# Crystals that contain hafnium: crystal with a given maximum zone-centre phonon frequency without LO shift

Of 9 crystals that contain hafnium, one with a maximum zone-centre phonon frequency without LO shift of 188.13 cm⁻¹, within 20.00 cm⁻¹, is sought. Each candidate is calculated in turn with MACE-MPA-0 in MACE 0.3.16.

The table lists the mean nearest-neighbour distance of each candidate as obtained in earlier calculations.

```
candidate,structure,mean nearest-neighbour distance (Å)
HfTiS4,P-4m2,2.482
HfNbSe4,P-4m2,2.677
Zr2Hf3N5,I4/mmm,2.244
HfCrC2,R-3m,2.132
Hf2Al2O7,C2/m,1.818
Hf2TiWC4,C2/m,2.220
Hf4AlCdC2,P-6m2,2.469
HfSi2Ge3N8,Pm,1.799
Zr2HfSnO8,P-4m2,2.072
```

In earlier results for crystals that contain hafnium, the maximum zone-centre phonon frequency without LO shift is mostly lower where the mean nearest-neighbour distance is larger. This is used to select among the candidates. The first candidate is Hf2Al2O7. Its maximum zone-centre phonon frequency without LO shift: 881.04 cm⁻¹. Since the last result is too high, the next candidate has a larger mean nearest-neighbour distance: HfNbSe4, at 2.677 Å, giving 180.81 cm⁻¹. The result matches the target 188.13 cm⁻¹, so this is the crystal looked for. The search stops after two runs.